At what share of Na replaced by Li does the volume per atom of NaYS2 (R-3m) come to 21.55 Å³, within 0.10 Å³? To answer this, we ran calculations with PBEsol in GPAW 26.7.0 at a sequence of settings. The calculations could only be carried out at 0, 33.3, 66.7 and 100 %, so the answer has to be read from these settings.

The first run, at 100 %, gave 19.62 Å³.
Since the first result was too low and had come from a setting at the edge of the range, every remaining candidate lay on a single side of it. The search moved to 66.7 %, and this run gave 20.48 Å³.
A linear estimate from the latest two points places the target at roughly 25 %, and the run at the nearest setting, 33.3 %, returned 21.29 Å³.
The direction was right but the step was too small, so the following run went further, to 0 %, where we found 22.03 Å³.
The search ended without a setting that meets the tolerance. The target of 21.55 Å³ lies between the results for the neighbouring settings 0 % and 33.3 %, but neither comes close enough, and the nearer of the two is 33.3 % with 21.29 Å³. A straight line between the two results reaches the target at about 22 %.